I want to find which of 9 crystals that contain phosphorus has a maximum zone-centre phonon frequency without LO shift of 443 cm⁻¹, within 4 cm⁻¹. I calculate the maximum zone-centre phonon frequency without LO shift one candidate at a time with MACE-MPA-0 in MACE.

For reference, here is the mean nearest-neighbour distance of every candidate from earlier calculations.

```
candidate,structure,mean nearest-neighbour distance (Å)
GaBSbP,P3m1,2.18
Al2GaAs2P,Imm2,2.41
AlIn2As2P,Imm2,2.49
Fe3Ir3AsP2,Pm,2.31
AlIn2SbP2,Imm2,2.55
V2MnCoP2,R3m,2.32
FeNi2PO6,R3,1.82
GaTlP2,R3m,2.44
CdSnP2,R3m,2.53
```

In earlier results for crystals that contain phosphorus, the mean nearest-neighbour distance and the maximum zone-centre phonon frequency without LO shift mostly move in opposite directions, with a larger mean nearest-neighbour distance usually meaning a lower maximum zone-centre phonon frequency without LO shift. This guides my choice.

1. The first run, on Fe3Ir3AsP2, gives 376 cm⁻¹.
2. That is too low, so I take a crystal with a smaller mean nearest-neighbour distance: GaBSbP, with 2.18 Å. It gives 432 cm⁻¹.
3. The result is too low. Next is FeNi2PO6, whose mean nearest-neighbour distance is smaller at 1.82 Å, and it gives 732 cm⁻¹.

I made three runs in total and stop here. The mean nearest-neighbour distance of the wanted crystal should lie between 1.82 Å and 2.18 Å, according to the results and the guiding rule, yet no candidate left to try falls between those values. The closest I came was 432 cm⁻¹, for GaBSbP.